Which of 11 crystals that contain tin has a mean nearest-neighbour distance of 2.7395 Å, within 0.0300 Å? The mean nearest-neighbour distance is calculated for one candidate at a time with LDA in CP2K.

The candidates are listed below together with their mean atomic mass, which does not need to be calculated.

| candidate | mean atomic mass (u) |
|---|---|
| Ge2SnPb3P6 (P31m) | 89 |
| Si2Ge3Sn (I-4m2) | 65 |
| GaGeSnSb3Te8 (Pm) | 118 |
| CaMnSn (P4/nmm) | 71 |
| TiSnPb2O6 (I4mm) | 68 |
| YGaSn (P-62m) | 92 |
| Sc6TlSnB2 (Fm-3m) | 61 |
| ZrSnO4 (I4_1/a) | 46 |
| Si5Sn3 (P-43m) | 62 |
| Zn2SnSeS2 (Imm2) | 65 |
| ScAlSnPbO6 (R3) | 49 |

Among crystals that contain tin, a higher mean atomic mass has mostly gone with a larger mean nearest-neighbour distance in earlier results. This trend guides the choice of candidates.

The first calculation is for TiSnPb2O6. Its mean nearest-neighbour distance comes out as 2.0425 Å. To bring the value up, the next candidate should have a higher mean atomic mass. The choice is GaGeSnSb3Te8, at 118 u, which gives 2.9053 Å. To bring the value down, the next candidate should have a lower mean atomic mass. The choice is YGaSn, at 92 u, which gives 2.7229 Å. That meets the target of 2.7395 Å within the tolerance, and the search stops after three runs.